Of 9 crystals that contain yttrium, one was sought with a density of states near the Fermi level of 0.432 states/eV per atom, within 0.030 states/eV per atom. The density of states near the Fermi level was calculated candidate by candidate, using SCAN in VASP. Candidates, with their mean atomic mass already known:

```
candidate     structure  mean atomic mass (u)
YAg           CsCl type                    98
YSe            wurtzite                    84
YRuBi      half-Heusler                   133
YSe         zinc blende                    84
YPd3         Cu3Au type                   102
YAl2Si2           P-3m1                    40
YPt3         Cu3Au type                   169
Y3PbC             Pm-3m                    97
YCo2Ge2          I4/mmm                    70
```

The next candidate was chosen using earlier results for crystals that contain yttrium, in which a higher mean atomic mass mostly came with a higher density of states near the Fermi level.

The search began with YRuBi. Result: 1.209 states/eV per atom. Above target, so the search went to YCo2Ge2, whose mean atomic mass of 70 u is lower. Result: 0.451 states/eV per atom. The value fell within the tolerance, so the search ended with this crystal.